### Adjustment of the volume per atom of NbWSe2S2 (P3m1) by biaxial strain in the (0001) plane

The following runs, performed with PBE+D3(BJ) in VASP, seek the biaxial strain in the (0001) plane that brings the volume per atom of NbWSe2S2 (P3m1) to 18.67 Å³, with a tolerance of 0.04 Å³. Calculations are available only at the following settings: -2.4, -1.6, -0.8 and 0 %.

Starting at -2.4 %, the value obtained is 18.40 Å³.
So far the result is too low. It is known that stretching a crystal usually gives it more volume. The search therefore moves to -1.6 %, which yields 18.66 Å³.
This lies within the tolerance around the target of 18.67 Å³, and the search ends after two runs.